### Finding the right pressure for a chosen maximum atomic spin moment in Ba2LaRuO6 (P-1)

At which pressure does the maximum atomic spin moment of Ba2LaRuO6 (P-1) reach 1.919 μB, to within 0.004 μB? Calculations with AM05 in VASP can answer that. The structures themselves come from an earlier relaxation with HSE06. Runs are possible at 0, 4, 8 and 16 GPa, and at no other settings.

The first run, at 0 GPa, gives 1.940 μB. With the first run at a limit of the range and its value too high, the remaining candidates all lie on one side. Trying 4 GPa next gives 1.931 μB. Going by a straight line through the last two runs, the target should be near 9.3 GPa. The nearest setting, 8 GPa, produces 1.922 μB. This lands close enough to the target of 1.919 μB, and the search stops there.

Here are all of those runs side by side, in the order in which they were carried out.

```
pressure (GPa)  max. spin moment of an atom (μB)
0                                          1.940
4                                          1.931
8                                          1.922
```